# Selecting from films that contain zinc by work function

We seek, among 15 films that contain zinc, one with a work function of 6.77 eV (tolerance 0.04 eV). Candidates are calculated one by one with PBE in VASP. We begin with the mean nearest-neighbour distance of each candidate, known from earlier calculations.

| candidate | crystal structure | film | mean nearest-neighbour distance (Å) |
|---|---|---|---|
| ZnIn2(101) | I4/mcm | 10.9 Å | 2.87 |
| Zn2CrTe3(010) | Imm2 | 6.6 Å | 2.63 |
| ZnGa2Au3(001) | – | 10 Å, Zn at the surface | 2.62 |
| ZnAl4Cu(100) | I422 | 9.3 Å | 2.52 |
| ScZn2(001) | I4_1/amd | 17.7 Å | 2.75 |
| CaZn3Se4(010) | Amm2 | 15.2 Å | 2.46 |
| Nb3ZnNi(110) | I4mm | 4.7 Å | 2.56 |
| LiZn3(0001) | P6_3/mmc | 6.6 Å | 2.74 |
| ZnNiSn2(10-10) | P-3m1 | 11.0 Å | 2.57 |
| Mn2ZnNi(110) | P4/mmm | 6.2 Å | 2.51 |
| ZnAu(10-10) | NiAs type | 10.5 Å | 2.64 |
| Zn3Ga2(10-10) | – | 12 Å, Ga at the surface | 2.66 |
| ZnAl3FeNi3(110) | P4mm | 8.3 Å | 2.46 |
| Zn2CoAu(110) | P4/mmm | 6.6 Å | 2.56 |
| ZnBi2O6(001) | P4_2/mnm | 9.9 Å | 2.08 |

In earlier results for films that contain zinc, the mean nearest-neighbour distance and work function mostly move in opposite directions, a larger mean nearest-neighbour distance going with a smaller work function. This shapes the choice.

First, Nb3ZnNi(110): 4.44 eV. Too low, so ZnBi2O6(001) is tried next, with its smaller mean nearest-neighbour distance of 2.08 Å. Result: 6.79 eV. That is close enough to the target, so this crystal is the answer.